This memo reports a search among 10 crystals of space group C2 that contain tellurium for one with a longitudinal speed of sound of 3.147 km/s, to within 0.040 km/s. Candidates are calculated one after another with PET-OMat-S using UPET 0.3.1.

Known values of mean atomic mass for all candidates are given in the following table.

| candidate | mean atomic mass (u) |
|---|---|
| Zn4Te2SeS | 78.5 |
| ZnHg2Te3 | 141.6 |
| AlIn3Ag4Te8 | 114.0 |
| Zn4Hg2Te4SeS | 107.0 |
| Cd2HgTeSeS | 110.7 |
| Cu2B2Te3S | 70.4 |
| ScAlCdTe2S2 | 72.0 |
| Al3InAg4Te8 | 103.0 |
| In2Cu2TeS3 | 72.6 |
| Cu6TeSCl2 | 61.2 |

Within crystals of space group C2 that contain tellurium, the mean atomic mass and the longitudinal speed of sound have tended to move in opposite directions: those with a higher mean atomic mass mostly have a lower longitudinal speed of sound. This informs the choice. A first calculation for Al3InAg4Te8 returns 3.390 km/s. Too high. Moving to a higher mean atomic mass, the next candidate is Cd2HgTeSeS (110.7 u), which gives 3.202 km/s. On a linear estimate, the target corresponds to a mean atomic mass of about 113.0 u. Running AlIn3Ag4Te8, the closest remaining candidate at 114.0 u, gives 3.146 km/s. The crystal meets the requirement, so no further candidates are checked. Total: three runs.